Goal: find among 11 crystals of space group P4/mmm that contain oxygen a crystal whose shear modulus is 57.6 GPa, within 1.0 GPa. Each candidate was calculated separately with SevenNet-l3i5 in SevenNet.

Values of formation energy for all candidates were available from earlier calculations:

| candidate | formation energy (eV/atom) |
|---|---|
| NaLaRu2O6 | −1.65 |
| NbSnPb2O6 | −1.64 |
| RbLaZr2O6 | −3.11 |
| NaYPb2O6 | −1.44 |
| NaLaZr2O6 | −3.09 |
| RbLaSn2O6 | −2.09 |
| Ba2NbInO6 | −2.50 |
| BaCaSn2O6 | −2.12 |
| Sr2TaRuO6 | −2.43 |
| ZrTiGe2O6 | −1.93 |
| KLaZr2O6 | −3.13 |

We used a trend from earlier results for crystals of space group P4/mmm that contain oxygen: those with a higher formation energy mostly have a lower shear modulus. For BaCaSn2O6, the first candidate, the result was 81.0 GPa. Too high. The next candidate, NbSnPb2O6, had a higher formation energy of −1.64 eV/atom and came out at 57.5 GPa. This crystal met 57.6 GPa, which ended the search after two runs.